For HfVN2 (P4/mmm), the strain along [100] under uniaxial stress is sought at which the volume per atom equals 10.38 Å³ to within 0.01 Å³. The volume per atom is calculated with MACE-MPA-0 using MACE. The accessible settings are limited to -3.6, -2.4, -1.2 and 0 %, and the answer is therefore confined to these values.

A first calculation was made at -3.6 %. It gave 10.32 Å³.

The present result is too low, and because stretching a crystal usually gives it more volume, the appropriate side of the range is clear. The next run, at -2.4 %, returned 10.38 Å³. The target is thus met within the tolerance, and the search concludes.